### Screening crystals that contain tin for a chosen band gap

To find the crystal among 11 crystals that contain tin whose band gap is 2.44 eV, within 0.10 eV, the candidates were calculated one by one with CP2K at the PBE level. All calculations were done on structures that had previously been relaxed with PBEsol. The following table gives the mean atomic mass of each candidate, which was known before the search.

| candidate | mean atomic mass (u) |
|---|---|
| Ba3Ti2SnO9 (Pmm2) | 51.36 |
| Cu2Ag3PdSn2 (Pm) | 99.32 |
| Zr2SiSnO8 (Cmm2) | 38.10 |
| HfSi2Ge3Sn2O16 (Pmm2) | 39.41 |
| ZrSn3Se2S6 (Cm) | 66.47 |
| Zr6SnPbO8F12 (F-43m) | 43.90 |
| Au2SnSbP (Amm2) | 133.08 |
| SrZrTiSnO6 (F-43m) | 44.14 |
| Mg4SiGeSn2N8 (P1) | 34.21 |
| Sc2SnO5 (Pnma) | 36.08 |
| Fe3RuSn4 (R3) | 92.93 |

Previous results for crystals that contain tin reveal a tendency for a higher mean atomic mass to accompany a smaller band gap, and the candidates were chosen with this in mind. The first candidate is Au2SnSbP, whose band gap comes out as 0.00 eV. The result is too low, which points to a lower mean atomic mass. The next candidate is therefore Ba3Ti2SnO9, with a mean atomic mass of 51.36 u, and it gives 2.23 eV. From a linear estimate based on the last two results, the target lies at a mean atomic mass of about 43.66 u. I therefore chose Zr6SnPbO8F12, the nearest remaining candidate with 43.90 u, which gives 2.45 eV. Since this result lies within the tolerance, this crystal is the one being looked for, and the search was complete after three runs.